# Searching crystals that contain vanadium for a target density of states near the Fermi level

Among 15 crystals that contain vanadium, we seek one whose density of states near the Fermi level is 0.656 states/eV per atom, within 0.020 states/eV per atom. Calculations with HSE06 in VASP check the candidates one at a time. The structures themselves were not relaxed here. That was done before, with r2SCAN.

The mean atomic mass of every candidate is already known. The table lists it.

```
candidate   structure  mean atomic mass (u)
VGaSe2           R-3m                  69.7
VWB2             Amm2                  64.1
TiVB2            Amm2                  30.1
VCo3       Cu3Au type                  56.9
VAl              Cmmm                  39.0
VGaS2            R-3m                  46.2
VRu3       Cu3Au type                  88.5
Ti2VSiC4         P3m1                  27.9
VMo              Cmmm                  73.4
TiVSi4           F222                  35.2
V2Al           I4/mmm                  43.0
VSe           WC type                  65.0
VMo         CsCl type                  73.4
VCr         CsCl type                  51.5
HfV2SiC4         P3m1                  44.6
```

Earlier results for crystals that contain vanadium show a pattern. Those with a higher mean atomic mass mostly have a higher density of states near the Fermi level. This guides the choice of the next candidate.

TiVB2 comes first. It gives 0.330 states/eV per atom.

That is too low. So the next crystal should have a higher mean atomic mass. We pick VWB2, with 64.1 u. It gives 0.322 states/eV per atom.

VWB2 breaks the rule of thumb. Its result is further from the target. Other things besides the mean atomic mass matter. The search continues. To bring the value up, we need a higher mean atomic mass. VMo (Cmmm) has 73.4 u and gives 0.660 states/eV per atom.

So the search has found its crystal. It took three runs.